**Search among crystals that contain indium for a set maximum zone-centre phonon frequency without LO shift**

This entry records a search among 9 crystals that contain indium for one with a maximum zone-centre phonon frequency without LO shift of 147 cm⁻¹, within 10 cm⁻¹. Candidates are calculated one after another with r2SCAN, using the unnamed plane-wave code. Each candidate's bulk modulus is already known from earlier work and is given in the table below.

```
candidate           bulk modulus (GPa)
InAu7O4 (C2/m)                    80.3
InCu7O4 (C2/m)                    90.7
AlInAsP (Pmm2)                    72.5
AlGaInN3 (Cm)                    179.7
In4SbAsP2 (Cm)                    57.1
MgIn2O4 (spinel)                 147.8
YInO3 (R32)                      161.4
YScInN3 (P3m1)                   186.2
LaIn3 (Cu3Au type)                54.8
```

Candidates are picked using a trend seen in earlier results for crystals that contain indium, where a higher bulk modulus mostly goes with a higher maximum zone-centre phonon frequency without LO shift.

The first calculation, for InAu7O4, gives a maximum zone-centre phonon frequency without LO shift of 581 cm⁻¹. The result exceeds the target, so a crystal with a lower bulk modulus is needed. LaIn3, with 54.8 GPa, gives 142 cm⁻¹. This is the crystal that matches 147 cm⁻¹, so the search finishes here.